Goal: find among 11 crystals that contain hafnium a crystal whose density is 5.773 g/cm³, within 0.300 g/cm³. Each candidate was calculated separately with PBEsol in GPAW 26.7.0. For each candidate, the mean atomic mass was known beforehand:

\begin{tabular}{lrr}
\hline
candidate & structure & mean atomic mass (u) \\
\hline
HfTi2GeO8 & Pm & 39.6 \\
Zr2HfTiSi8 & Amm2 & 52.8 \\
HfTa3C4 & Pmmm & 96.2 \\
Zr2HfNbSi4 & Pmmm & 70.8 \\
HfCoPdSi2 & I-4m2 & 80.0 \\
HfWO5 & Pmma & 63.2 \\
ZrHf2NbO8 & P-4m2 & 55.8 \\
HfWN & Cm & 125.4 \\
Hf3Nb2SiN6 & P-3m1 & 69.5 \\
Hf2NbMoO8 & Amm2 & 56.2 \\
Hf3CoRu2B3 & Amm2 & 92.1 \\
\hline
\end{tabular}

Earlier results had shown that, for crystals that contain hafnium, the mean atomic mass and density mostly rise together, a higher mean atomic mass going with a higher density. This informed the choice. The search began with Hf3Nb2SiN6. Its density was 10.906 g/cm³. Since the result was too high, we chose HfTi2GeO8, with a lower mean atomic mass (39.6 u). Its result was 3.875 g/cm³. The last two results, on a straight line, pointed to a mean atomic mass of about 47.7 u. Among those left, Zr2HfTiSi8 (52.8 u) was nearest. Its result was 5.595 g/cm³. This was the crystal we were looking for, so the search ended after three runs.